Suppose we want a crystal with a longitudinal speed of sound of 6.47 km/s, give or take 0.10 km/s, among 10 crystals of space group P4/mbm. We calculate the longitudinal speed of sound of the candidates one by one with PBEsol, using the unnamed code.

The following table gives, for each candidate, the volume per atom found in earlier calculations.

| candidate | volume per atom (Å³) |
|---|---|
| TiNb2Si2 | 15.3 |
| Zr2TaSi2 | 17.2 |
| Ti2PtSi2 | 14.5 |
| Zr2WSi2 | 16.7 |
| Ti2TaSi2 | 14.9 |
| Ti2MoGe2 | 15.2 |
| Ti2RuSi2 | 14.3 |
| Hf2TaSi2 | 16.8 |
| La2Ni2Sn | 21.5 |
| Th3Pb2 | 30.5 |

To choose among the candidates, we relied on a trend seen in earlier results for crystals of space group P4/mbm: a larger volume per atom mostly goes with a lower longitudinal speed of sound. The first candidate is Zr2TaSi2, and its longitudinal speed of sound comes out as 6.30 km/s. This is too low, so we next take a crystal with a smaller volume per atom: Zr2WSi2, whose volume per atom is 16.7 Å³. It gives 6.41 km/s. With this result the crystal meets the requirement, and the search stops.